# A crystal with a given density of states at the Fermi level among films with (010) faces

The task is to find, among 8 films with (010) faces, a crystal whose density of states at the Fermi level is 1.064 states/eV per atom within 0.020 states/eV per atom. Each candidate is calculated in turn with PBE, using the unnamed code.

From earlier calculations, the candidates have the following mean nearest-neighbour distances:

| candidate | crystal structure | film | mean nearest-neighbour distance (Å) |
|---|---|---|---|
| TiSi2(010) | Immm | 15.4 Å | 2.629 |
| NiPtSi2(010) | Pmc2_1 | 17.6 Å | 2.337 |
| Ni2PdPtSi2Ge2(010) | – | 12 Å, Pd at the surface | 2.379 |
| Cu5Pt(010) | C2/m | 11.8 Å | 2.559 |
| AlNi2As(010) | Pmn2_1 | 10.8 Å | 2.363 |
| ZrNb2(010) | Fmmm | 19.7 Å | 2.821 |
| NiPtSiGe(010) | – | 12 Å, Pt at the surface | 2.372 |
| CaZrSi2(010) | – | 8 Å, Ca at the surface | 2.640 |

For films with (010) faces, earlier results link mean nearest-neighbour distance and density of states at the Fermi level: where the mean nearest-neighbour distance is larger, the density of states at the Fermi level is mostly higher. This trend guides the choice.

First comes NiPtSiGe(010), whose density of states at the Fermi level is 0.529 states/eV per atom.

The value falls short of the target. A crystal with a larger mean nearest-neighbour distance is next, TiSi2(010) with 2.629 Å, and it gives 0.575 states/eV per atom.

Below the target: the next choice is ZrNb2(010), with a larger mean nearest-neighbour distance of 2.821 Å, giving 1.558 states/eV per atom.

This is too high, so the next candidate has a smaller mean nearest-neighbour distance: CaZrSi2(010), at 2.640 Å. It gives 0.841 states/eV per atom.

The search ends without a match. From the results so far and the rule that guided the search, the wanted crystal should have a mean nearest-neighbour distance between 2.640 Å and 2.821 Å. None of the untried candidates falls in that range. The closest result is that of CaZrSi2(010), with 0.841 states/eV per atom.